To find the biaxial strain in the (001) plane for which the density of CoPt3Si4 (Pm) is 11.063 g/cm³ (within 0.009 g/cm³), I ran a series of PBEsol calculations in VASP 6.6.1. Only 0, +0.5, +1 and +1.5 % can be used as settings.

A first run at 0 % results in 11.247 g/cm³.

The value so far is too high. Since stretching a crystal usually lowers its density, I moved to +0.5 %, which gave 11.188 g/cm³.

A linear estimate from the last two points gives about +1.56 %, so I chose the nearest available setting, +1.5 %. This yields 11.068 g/cm³.

The value is within the tolerance, so the search was complete after three runs.

I summarize every run from this section in the following table, in the order in which it was made.

```
strain (%)  density (g/cm³)
0                    11.247
0.5                  11.188
1.5                  11.068
```